## Finding the biaxial strain in the (0001) plane that gives Zn3Hg3Te5Se (P3m1) a chosen volume per atom

Our goal: tune the biaxial strain in the (0001) plane until the volume per atom of Zn3Hg3Te5Se (P3m1) comes to 30.52 Å³, to within 0.03 Å³. Each run is a PBEsol calculation done in GPAW. Keep in mind that runs are possible only at 0, +0.5, +1 and +1.5 %, and at no other setting.

First we try 0 %. The result is 30.10 Å³. The result is too low. It helps to recall that stretching a crystal usually gives it more volume. Following that, we try +1 %, which gives 30.51 Å³. Close enough, so no further runs are needed.